## The band gap of crystals that contain sulfur and the search for a target value

The question was which of 9 crystals that contain sulfur would reach a band gap of 0.62 eV, to within 0.08 eV. To answer it, the band gap was calculated for one candidate after another with rVV10, using Quantum ESPRESSO 7.5. Before these calculations, all structures had been relaxed with r2SCAN. The following table lists the candidates with their mean atomic mass, which did not need to be calculated.

\begin{tabular}{lr}
\hline
candidate & mean atomic mass (u) \\
\hline
Zn4SeS3 (Pm) & 54.6 \\
Nb2Mo2Se3S3 (Pm) & 71.1 \\
CdAg2HgAs2S6 (P1) & 72.6 \\
Hg4SeS3 (Pm) & 122.2 \\
Cd4SeS3 (Pm) & 78.1 \\
LiGaS2 (I-42d) & 35.2 \\
Ta2CS (P6\_3/mmc) & 101.5 \\
Nb2CS (P6\_3/mmc) & 57.5 \\
Na3Y3Se2S4 (P-1) & 51.8 \\
\hline
\end{tabular}

The choice was guided by earlier results for crystals that contain sulfur, in which a higher mean atomic mass was mostly found together with a smaller band gap. First, Zn4SeS3 was calculated, giving a band gap of 1.64 eV. The value was too high. The next candidate therefore had a higher mean atomic mass: Cd4SeS3, with 78.1 u, which gave 0.67 eV. This was the crystal that was being looked for, so the search ended.